Among 15 crystals of space group Imm2, which one has a Young's modulus of 114 GPa, within 7 GPa? Calculations with PET-OMAD-S in UPET 0.3.1 check one candidate at a time. The volume per atom of every candidate is known from earlier calculations. Here they are.

```
candidate    volume per atom (Å³)
Si4Ge3Sn3                   24.82
Si3Ge5Pb2                   24.78
Re3WB8                       9.07
Si4Ge4SnC                   19.89
AlGa2AsP2                   21.03
Si2GeSn3                    27.34
Zn2HgSeS2                   21.99
Ti2WMoCN                    12.20
Rb2TiBr2Cl4                 28.64
HfMoAs2                     17.37
Ga2InSb3                    30.44
GaIn4Sb4P                   31.23
Ga5SbAs4                    23.78
Al3Sb2P                     25.82
Al3Sb2As                    26.89
```

We choose by volume per atom. For crystals of space group Imm2, a larger volume per atom has mostly gone with a lower Young's modulus.

Zn2HgSeS2 is calculated first. Its Young's modulus is 67 GPa. The result is below the target. We pick a crystal with a smaller volume per atom. This is Si4Ge4SnC, at 19.89 Å³. It gives 115 GPa. The result meets 114 GPa. This is the crystal we sought, found after two runs.